Target: a change in volume per atom of −11.38 % for Li2La2Ti3O10 (I4/mmm), within 0.40 %, reached by adjusting the pressure. Method: PBEsol, in VASP. Calculations are available only at the following settings: 4, 8, 12 and 16 GPa.

We begin at 8 GPa, which yields −6.47 %. The value lies above the target, and a single point does not tell the direction, so we try 4 GPa next and obtain −3.32 %.

The last two runs, joined by a straight line, point to roughly 14.2 GPa. The closest setting that can be used is 16 GPa, and it yields −11.60 %. That is within the tolerance, and no further run is needed.